We searched among 12 crystals that contain scandium for one with an effective electron mass of 0.773 mₑ, within 0.020 mₑ, calculating the effective electron mass of one candidate at a time with PBE in GPAW. Before these calculations, the crystal structures had been relaxed with PBEsol. Each candidate's minimum direct gap had been calculated earlier. The values were as follows.

```
candidate   structure  minimum direct gap (eV)
ScInO3       P6_3/mmc                      2.4
Sc2AlGaO6          R3                      4.8
ScAlP2          P-4m2                      1.3
ScTaSi2O8       I-4m2                      4.0
ScAl2GaO6          Cm                      4.0
Sc2AlGaO6       P-6m2                      3.4
Sc2AlGa3N6       P3m1                      1.9
YSc2Al3N6        C2/m                      0.7
ScAlN2          P-4m2                      2.9
ScAlAs2         P-4m2                      1.3
Sc5AlN6         P-6m2                      1.5
YScH6O6           P-6                      4.3
```

The choice was guided by earlier results for crystals that contain scandium: among them, a larger minimum direct gap mostly came with a larger effective electron mass.

1. A first run was made for ScAl2GaO6, giving 0.398 mₑ.
2. The last value fell short of the target, so Sc2AlGaO6 (R3), with its larger minimum direct gap of 4.8 eV, was calculated next, giving 0.764 mₑ.

The value was close enough to 0.773 mₑ, and the search stopped with this crystal.